### Finding the share of Ga replaced by In that gives AlGaAsP (R3m) the wanted mean nearest-neighbour distance

The question is at which share of Ga replaced by In the mean nearest-neighbour distance of AlGaAsP (R3m) reaches 2.397 Å, within 0.002 Å. We answer it with PBEsol calculations in Quantum ESPRESSO. The set of possible runs is limited to 0, 33.3, 66.7 and 100 %.

Starting at 0 %, the result is 2.386 Å.
So the opening run was at the edge of the range, and it gave too low a value. There is no room to go further out, which means every remaining candidate is on one side. We take 66.7 % next and get 2.413 Å.
A straight line through the last two results hits the target at roughly 27 %. The nearest setting to that is 33.3 %, which gives 2.398 Å.
This is close enough to the target of 2.397 Å, and we can stop.